The aim was a band gap of 2.224 eV for Na2Se (antifluorite), within 0.009 eV, by adjusting the pressure. All runs were LDA calculations in VASP 6.6.1. I should mention that I'm limited to 0, 0.5, 1 and 2 GPa, and runs at any other setting aren't possible.

The first run, at 1 GPa, gave 2.143 eV. Since the result is below the target and one run says nothing about the direction, I ran a second calculation at 0 GPa, which came to 2.050 eV.

A linear estimate from the last two points puts the target at roughly 1.87 GPa, so the next run was at 2 GPa, the closest available setting, giving 2.230 eV. That falls within the tolerance, so no further runs were needed.